For CoCu3 (Pmmm), I searched for the biaxial strain in the (001) plane that gives a Fermi velocity of 3.005 ×10⁵ m/s within 0.010 ×10⁵ m/s, using calculations with PBEsol in GPAW 26.7.0. The settings available to me were 0, +1, +2 and +3 %, and no others.

My first run, at 0 %, gave 3.074 ×10⁵ m/s. Since I had started at one end of the range and the result was too high, I could only move in one direction. I chose +2 % next, and it gave 2.938 ×10⁵ m/s. I drew a straight line through my last two results, which crosses the target near +1.0 %. The nearest setting available was +1 %, giving 3.007 ×10⁵ m/s. Since this lies within the tolerance, I took it as the final result and stopped.